At what biaxial strain in the (001) plane does Cd5HgS6 (Cm) attain a volume per atom of 25.440 Å³, to within 0.020 Å³? Calculations with PET-OMat-S+D3(BJ) in UPET are used to answer this. Within this study, a crystal can be evaluated at 0, +0.5, +1 and +1.5 % only.

A first calculation is made at 0 % and returns 25.316 Å³. So far the value is too low. It is known that stretching a crystal usually gives it more volume. The search therefore moves to +0.5 %, and the result is 25.451 Å³. This value satisfies the tolerance, and the search therefore ends.